The question is at which biaxial strain in its plane the mean nearest-neighbour distance of InI (single layer) reaches 3.183 Å, within 0.001 Å. Calculations with PBEsol in VASP answer it. Calculations are available only at -1.6, -0.8, 0, +0.8 and +1.6 %.

The initial run at 0 % yields 3.167 Å.

The value is too low, but one run cannot show the direction. A second run at +0.8 % gives 3.159 Å.

Drawn through the last two runs, a straight line meets the target at about −1.60 %. The next run is at −1.6 %, the nearest setting, and gives 3.182 Å.

With 3.182 Å at −1.6 %, the target is met after three runs.

The following table gives all runs in the order of their execution.

\begin{tabular}{lr}
\hline
strain (\%) & mean nearest-neighbour distance (Å) \\
\hline
0 & 3.167 \\
0.8 & 3.159 \\
-1.6 & 3.182 \\
\hline
\end{tabular}